### Screening films with (11-20) faces by ionisation energy

This part looks for a crystal among 12 films with (11-20) faces whose ionisation energy is 5.10 eV, with a tolerance of 0.04 eV. Candidates are calculated one after the other with PBE, using GPAW 26.7.0. A separate method, PBEsol, was used to relax the crystal structures before these calculations were made. Earlier calculations give the band gap for every candidate, as shown in the following table.

| candidate | crystal structure | film | band gap (eV) |
|---|---|---|---|
| BaHfS3(11-20) | P3m1 | 4.4 Å | 2.8 |
| MgZn3O4(11-20) | P3m1 | 8.1 Å | 1.7 |
| MgGeSe3(11-20) | R3c | 9.9 Å | 1.0 |
| LiAgCl2(11-20) | R-3m | 7.4 Å | 2.6 |
| Zn2TeS(11-20) | P3m1 | 6.1 Å | 2.2 |
| GaInTe2(11-20) | R-3m | 4.2 Å | 0.4 |
| In2BAs3(11-20) | P3m1 | 8.0 Å | 0.7 |
| Hg2TeS(11-20) | P3m1 | 6.6 Å | 1.2 |
| LiTaO3(11-20) | R3c | 5.1 Å | 3.9 |
| Ga2InSb2As(11-20) | P3m1 | 4.3 Å | 1.3 |
| MgCdSe2(11-20) | R-3m | 3.9 Å | 1.3 |
| MgZnO2(11-20) | P3m1 | 6.5 Å | 2.3 |

The choice of candidates was guided by a trend seen in earlier results for films with (11-20) faces: those with a larger band gap mostly have a higher ionisation energy. Starting with MgZnO2(11-20), the ionisation energy comes out as 5.76 eV. Since the result is above the target, a crystal with a smaller band gap is chosen next. This is MgGeSe3(11-20), whose band gap is 1.0 eV, and it gives 5.08 eV. This result is close enough to the target of 5.10 eV, so the search ends with this crystal after two runs.